Searching crystals that contain gold for a wanted maximum atomic spin moment

Which of 13 crystals that contain gold has a maximum atomic spin moment of 3.884 μB, within 0.100 μB? To find out, we run LDA calculations in SIESTA 5.4.2, one candidate per run. These calculations start from structures relaxed earlier with another method, namely PBEsol. Earlier calculations have the density of states near the Fermi level for all the candidates, listed below.

```
candidate           DOS within 0.2 eV of the Fermi level (states/eV per atom)
In3Co4Au (P-6m2)                                                         1.14
MnAu4 (I4/m)                                                             0.30
MnAl5Co2AuPt (Pm)                                                        0.47
NiAuO2 (P6_3/mmc)                                                        0.62
TiCu2Au (P4/mmm)                                                         0.95
MnZn2Au (P4/mmm)                                                         0.46
Ni3Au (Imm2)                                                             1.71
MnAu2 (I4/mmm)                                                           0.32
In3Ni4Au (P-6m2)                                                         1.17
VAu2 (Immm)                                                              1.17
Ni2AuPd (I-4m2)                                                          1.62
Mn3Au2PtSb3 (P3m1)                                                       0.35
Fe3Au (Cu3Au type)                                                       0.97
```

Going by earlier results for crystals that contain gold, those whose density of states near the Fermi level is higher mostly have a maximum atomic spin moment that is smaller. That steers the next pick.

The search opens with Fe3Au, with a maximum atomic spin moment of 2.536 μB. Below the target. Next is MnAl5Co2AuPt, whose density of states near the Fermi level is lower at 0.47 states/eV per atom, giving 1.511 μB. That didn't go as expected. With MnAl5Co2AuPt we landed further from the target, so clearly the density of states near the Fermi level isn't all that matters. Since we are below the target, we choose a crystal with a lower density of states near the Fermi level. MnAu4, at 0.30 states/eV per atom, gives 3.842 μB. Here we have it: this crystal is the one we wanted.